## Finding the biaxial strain in the (001) plane that gives YTaO4 (P2_1) the density we want

Which biaxial strain in the (001) plane gives YTaO4 (P2_1) a density of 7.465 g/cm³, to within 0.010 g/cm³? We find out by calculating with PBE in SIESTA. The runs are limited to 0, +0.8, +1.6 and +2.4 %, and nothing in between.

Running first at 0 %, we get 7.601 g/cm³. Right now we are too high. Here the physics helps: stretching a crystal usually lowers its density. That points us to +0.8 %, which gives 7.535 g/cm³.

We take a linear estimate through the last two runs: about +1.65 %. The nearest available setting, +1.6 %, gives 7.463 g/cm³. That is within the tolerance, so we stop here after three runs.